**A search through crystals that contain tellurium for a wanted mean nearest-neighbour distance**

The question in this part is which of 16 crystals that contain tellurium has a mean nearest-neighbour distance of 2.925 Å, within 0.020 Å, where the mean nearest-neighbour distance is calculated for one candidate at a time with PBEsol in VASP.

The table below lists the known mean atomic mass of all the candidates.

```
candidate	structure	mean atomic mass (u)
GaAgTe2	I-42d	108.20
Pb2TeS	R3m	143.51
CsKMgTe2	P-4m2	90.30
Cu2Ag2TeO6	C2/m	51.49
Cu8Te3SeS4	Cmm2	68.65
Fe4Te3Se	P-6m2	85.64
Cr3Ag2TeSeS5	P3	61.55
Ga3Te2S	P-3m1	82.74
Mg4SnTe4Se	R3m	80.53
Li8Te3S	Pm-3m	39.20
MgHg3Te3Se	P4/mmm	135.98
Zn5HgTe4Se2	P3m1	99.65
MgZnCd2Te4	Amm2	103.11
Zn8Te7Se	Pmm2	93.45
BeCd2Te3	P3m1	102.77
K2HgSnTe2S2	Fmm2	89.60
```

Previous results for crystals that contain tellurium reveal a tendency for a higher mean atomic mass to accompany a larger mean nearest-neighbour distance, and the candidates were chosen with this in mind. The search begins with MgZnCd2Te4, for which the calculation gives 2.716 Å. As this is too low, a crystal with a higher mean atomic mass was needed, so MgHg3Te3Se (mean atomic mass of 135.98 u) came next and gave 2.943 Å. As this falls within the allowed deviation from 2.925 Å, this crystal is the one that was sought, and the search stopped here.